We have 10 crystals with the cubic Laves structure and want one with a density of 11.24 g/cm³, within 0.30 g/cm³. The density is calculated for one candidate at a time, with PBE using VASP. The table below gives the known mean atomic mass of each candidate.

```
candidate,mean atomic mass (u)
ScAu2,146.3
HfW2,182.1
Cr2Mo,66.6
ZrCd2,105.3
HfCr2,94.2
Ru2W,128.7
YAl2,47.6
MgCd2,83.0
YRh2,98.2
CaPd2,84.3
```

In earlier results for crystals with the cubic Laves structure, the mean atomic mass and the density have mostly risen together, so that a higher mean atomic mass usually means a higher density. We follow this pattern when choosing the next candidate. Our first choice is MgCd2, and its density turns out to be 6.02 g/cm³. That is too low, so the next candidate should have a higher mean atomic mass: Ru2W, at 128.7 u. It gives 14.26 g/cm³. A straight line through the last two results puts the target at a mean atomic mass of about 112.0 u. Of the remaining candidates, ZrCd2 comes nearest, with 105.3 u, and gives 8.08 g/cm³. After three runs, it is worth taking stock. The rule behind the search, together with the values computed so far, places the wanted mean atomic mass between 105.3 u and 128.7 u. None of the candidates left to try has a value in that interval, so the search stops at this point. Of the crystals computed, Ru2W came closest, at 14.26 g/cm³.